**Selecting from tellurium-doped crystals that contain selenium by substitution energy**

Among 9 tellurium-doped crystals that contain selenium, we look for a substitution energy of -0.346 eV within 0.060 eV, computing each candidate with SevenNet-l3i5 in SevenNet.

The table below lists the change in volume per atom of each candidate from earlier calculations.

| candidate | crystal structure | defect | change in volume (%) |
|---|---|---|---|
| GaCdSbSe | R3m | Te-doped, cell of 52 atoms | 0.3 |
| Mg4P2Se | P4/mmm | Te-doped, cell of 28 atoms | 2.7 |
| YSe | rock salt | Te-doped, cell of 32 atoms | 1.4 |
| Pb2SeS | R-3m | Te-doped, cell of 28 atoms | 1.2 |
| Pd3Se4 | I4_1/amd | Te-doped, cell of 28 atoms | 1.3 |
| PdSe2 | Pa-3 | Te-doped, cell of 24 atoms | 1.6 |
| ZrTiSeC | R3m | Te-doped, cell of 28 atoms | 2.0 |
| Cu2ZnSnSe4 | I-4 | Te-doped, cell of 32 atoms | 2.9 |
| BeSe | zinc blende | Te-doped, cell of 54 atoms | 1.0 |

The choice follows a trend seen in earlier results for tellurium-doped crystals that contain selenium. Those with a larger change in volume per atom mostly also have a higher substitution energy.

The search opens with Te-doped Cu2ZnSnSe4. Its substitution energy is 1.546 eV. Too high. Next comes Te-doped BeSe, with a smaller change in volume per atom of 1.0 %. We obtain 1.013 eV. Since the result is too high, we go to a smaller change in volume per atom: Te-doped GaCdSbSe, at 0.3 %, gives -0.314 eV. That is within the tolerance, so the search has found its crystal.